## How the volume per atom of MgS (rock salt) depends on biaxial strain in the (001) plane: status of the search

The question for MgS (rock salt) is at which biaxial strain in the (001) plane its volume per atom reaches 18.00 Å³, within 0.08 Å³. I am answering it with PBE calculations in CP2K. Runs are possible only at -3, -1.5, 0, +1.5 and +3 %, so the answer has to come from these settings.

I started at -3 %, which gives 17.37 Å³. The value so far was too low. Since stretching a crystal usually gives it more volume, I moved to -1.5 %, on the side this points to, and obtained 17.78 Å³. Drawing a straight line through the last two results, I estimate the target at roughly -0.7 %. I ran the closest available setting, 0 %, and got 18.19 Å³. Neither -1.5 % nor 0 % gives a result within the tolerance, although they are neighbouring settings and the target of 18.00 Å³ lies between their results. The nearest I can get is 0 %, with 18.19 Å³. By a straight line between the two results, the target would be reached at about -0.7 %.